### Strain along a shortest lattice vector under uniaxial stress and the film height of Sb4Te4SeS (single layer)

Calculations with PBEsol in VASP show at which strain along a shortest lattice vector under uniaxial stress the film height of Sb4Te4SeS (single layer) comes to 7.20 Å, within 0.01 Å. We can compute results at -2, -1, 0, +1 and +2 %, and at no other setting.

A first run at 0 % gives 7.26 Å.
This is too high. One run does not show which way to go. So a second run is made at +1 %. It gives 7.23 Å.
A straight line through the last two runs reaches the target at about +2.0 %. The nearest available setting is +2 %. It gives 7.20 Å.
The value falls within the tolerance. The search took three runs in all.